Using PBE+D3(BJ) in VASP 6.6.1, I looked for the biaxial strain in the (010) plane at which the density of NbVW2S8 (Pmm2) equals 6.214 g/cm³ to within 0.020 g/cm³. Only the following settings could be computed: -1.5, -0.75, 0, +0.75 and +1.5 %.

The first calculation, at 0 %, comes out at 6.089 g/cm³. So far the value was too low. It is well established that stretching a crystal usually lowers its density, so the next setting to try was -0.75 %, and it gave 6.170 g/cm³. Drawing a straight line through the last two results, I expect the target near -1.16 %. I ran the closest available setting, -1.5 %, and got 6.252 g/cm³. Here the search comes up empty. The results for -1.5 % and -0.75 %, two neighbouring settings, lie on either side of the target of 6.214 g/cm³, but both fall outside the tolerance. -1.5 % is the closer, giving 6.252 g/cm³, and a straight line between the two reaches the target near -1.15 %.